The question to be answered is at which biaxial strain in the (110) plane the minimum direct gap of Sr2HfTiO6 (I4/m) reaches 3.147 eV, within 0.010 eV. It is answered by calculations with rSCAN in VASP. All structures used here had been relaxed beforehand, with PBEsol. Calculations can be carried out at the following settings only: 0, +1, +2 and +3 %.

First, the calculation is carried out at +3 %. The result is 2.987 eV.

The first run was made at the extreme setting, and the value obtained is too low. Only settings on one side remain, so +1 % is taken next. It gives 3.142 eV.

Since this lies within the tolerance, no further run is needed.